Search log for Ge (diamond): which thickness of a hydrogen-capped film with (110) faces gives a band gap of 1.80 eV, with a tolerance of 0.06 eV? Each point is a PBEsol calculation in GPAW 26.7.0. Only 4, 6, 8 and 10.1 Å are available as settings for the runs.

A first run is made at 6 Å and gives 1.13 eV. That is too low, and one run does not show which way to move, so a second run goes at 10.1 Å. It gives 0.67 eV.

That step went the wrong way, so the next run is on the other side, at 4 Å. It gives 1.79 eV. Close enough to 1.80 eV. Done after three runs.